## The pressure at which Zn3SeS2 (P6_3mc) reaches a chosen lattice parameter a

I looked for the pressure at which Zn3SeS2 (P6_3mc) has a lattice parameter a of 3.73 Å, allowing 0.01 Å either way, using PBEsol in VASP. The calculations can only be carried out at 0, 2, 4, 6 and 8 GPa, so the answer is limited to these settings.

I began at 6 GPa, which gave 3.75 Å.

With the result too high, I relied on the fact that pressure usually shortens the lattice parameters. That points towards 8 GPa, which gave 3.73 Å.

With this result the target is met within the tolerance, after two runs.